At which biaxial strain in the (001) plane does the density of TiO2 (C2/m) reach 3.655 g/cm³, within 0.005 g/cm³? Calculations with SevenNet-0 in SevenNet 0.13.0 answer this. Only the values -3, -2, -1 and 0 % can be sampled in the calculations.

At -3 %, the first run gives 3.718 g/cm³.

The value is too high at this point. We moved to -2 %, since stretching a crystal usually lowers its density. The new value is 3.690 g/cm³.

From a straight line through the last two points, the target lies at about -0.7 %. The run at -1 % gives 3.656 g/cm³.

This result lies close enough to the target of 3.655 g/cm³. The search stops after three runs.